Which of 9 oxygen-doped crystals that contain fluorine reaches a gap between filled and empty levels of 1.090 eV, within 0.050 eV? To answer this, the gap between filled and empty levels is computed with PBEsol in the unnamed code for one candidate at a time.

Earlier calculations already provide the distance to the site's neighbours for every candidate, and these values are collected in the following table.

\begin{tabular}{lrrr}
\hline
candidate & crystal structure & defect & mean distance to neighbours (Å) \\
\hline
CsHClF & Ima2 & O-doped, cell of 32 atoms & 1.03 \\
HfTiN2F2 & Pm & O-doped, cell of 24 atoms & 2.08 \\
MgF2 & rutile & O-doped, cell of 24 atoms & 2.04 \\
CsAs4F13 & I-4 & O-doped, cell of 36 atoms & 1.66 \\
CaF2 & fluorite & O-doped, cell of 48 atoms & 2.37 \\
PH4F & P6\_3mc & O-doped, cell of 36 atoms & 0.98 \\
KHF2 & I4/mcm & O-doped, cell of 32 atoms & 1.08 \\
NiF2 & rutile & O-doped, −0.8\% biaxial strain in the (001) plane, cell of 24 atoms & 1.85 \\
PbClF & Pmmn & O-doped, −2\% biaxial strain in the (100) plane, cell of 24 atoms & 2.39 \\
\hline
\end{tabular}

Earlier results for oxygen-doped crystals that contain fluorine indicate that a larger distance to the site's neighbours mostly goes with a smaller gap between filled and empty levels, and the workflow uses this to choose among the candidates.

1. The first candidate is O-doped PH4F, whose gap between filled and empty levels comes out as 1.524 eV.
2. Since the result lies above the target, a crystal with a larger distance to the site's neighbours is taken next: O-doped CsAs4F13, at 1.66 Å, which gives 0.789 eV.
3. Since the result lies below the target, a crystal with a smaller distance to the site's neighbours is taken next: O-doped KHF2, at 1.08 Å, which gives 0.605 eV.
4. For O-doped KHF2 the value moved away from the target, which the rule of thumb did not predict. The distance to the site's neighbours therefore does not decide the outcome alone, and the search continues. With the last result too low, O-doped CsHClF is chosen next for its smaller distance to the site's neighbours of 1.03 Å. Its calculation gives 1.123 eV.

O-doped CsHClF meets the target of 1.090 eV with 1.123 eV, after four runs.